## Finding the thickness of a hydrogen-capped film with (110) faces that gives C (diamond) the wanted band gap

Our question is this: which thickness of a hydrogen-capped film with (110) faces brings the band gap of C (diamond) to 2.187 eV, to within 0.030 eV? To find out, we run calculations with PBEsol in Quantum ESPRESSO. We can only run the calculations at the following settings: 3.8, 5, 6.3 and 7.5 Å. Values in between are not available.

The calculation at 6.3 Å comes first and gives 2.272 eV. That is too high, and one run alone does not tell us which way to go, so we make a second run at 3.8 Å. It gives 2.766 eV. Since the value moved away from the target, the next run is at 7.5 Å instead, on the other side. It gives 2.171 eV. This falls within the tolerance, so the search is finished.